Which of 13 crystals of space group Pnma has a longitudinal speed of sound of 4.990 km/s, within 0.200 km/s? We calculate the longitudinal speed of sound for one candidate at a time, with PET-OMAD-S in UPET.

The mean atomic mass of each candidate is already known:

\begin{tabular}{lr}
\hline
candidate & mean atomic mass (u) \\
\hline
Ca2Si & 36.1 \\
NbPdSi & 75.8 \\
LaSi & 83.5 \\
SrH2 & 29.9 \\
TiCu & 55.7 \\
PbCl2 & 92.7 \\
Ba2Si & 100.9 \\
TiPtSi & 90.3 \\
Sr2Sn & 98.0 \\
ZrMoSi & 71.8 \\
TiSi & 38.0 \\
TiNiSi & 44.9 \\
Sr2Si & 67.8 \\
\hline
\end{tabular}

Earlier results for crystals of space group Pnma show that those with a higher mean atomic mass mostly have a lower longitudinal speed of sound. This guides the choice. Ba2Si comes first and gives 2.994 km/s. Below target. The next candidate, Sr2Si, has a lower mean atomic mass of 67.8 u and gives 4.043 km/s. A straight line through the last two results meets the target at a mean atomic mass of about 37.9 u, so we calculate TiSi, the nearest remaining at 38.0 u, and get 7.939 km/s. Linear estimate from the last two results: mean atomic mass about 60.6 u. Nearest remaining: TiCu, with 55.7 u, giving 5.348 km/s. The search has ended without a match. The results so far and the search rule put the wanted mean atomic mass between 55.7 u and 67.8 u, but no untried candidate falls in that range. The closest result came from TiCu, with 5.348 km/s.